So, for NbRuO4 (Cmmm): which pressure brings its lattice parameter a to 6.4389 Å, to within 0.0090 Å? We'll work it out with PET-OMat-S, using UPET 0.3.1. The runs are limited to 0, 5, 10 and 15 GPa, with nothing in between.

First try: 10 GPa, which gives 6.4854 Å. The value so far is too high, and we know that pressure usually shortens the lattice parameters. That points us to 15 GPa, which gives 6.4352 Å. That's within the tolerance of the target, so we can stop here.